### Finding the pressure that gives Hf2Ag (I4/mmm) a chosen mean nearest-neighbour distance

The question here is at which pressure the mean nearest-neighbour distance of Hf2Ag (I4/mmm) reaches 2.9761 Å, within 0.0030 Å. I answered it with MACE-MPA-0 calculations in MACE. The calculations can only be done at 0, 1.5, 3 and 6 GPa.

I started at 0 GPa. This gives 3.0075 Å. So far the result is too high. Since pressure usually brings the atoms closer together, the next setting should be 1.5 GPa. The run with 1.5 GPa gives 2.9907 Å. The last two runs define a straight line. This line reaches the target at roughly 2.8 GPa. The run at the nearest setting, 3 GPa, gives 2.9763 Å. The target of 2.9761 Å is met within the tolerance. The search took three runs.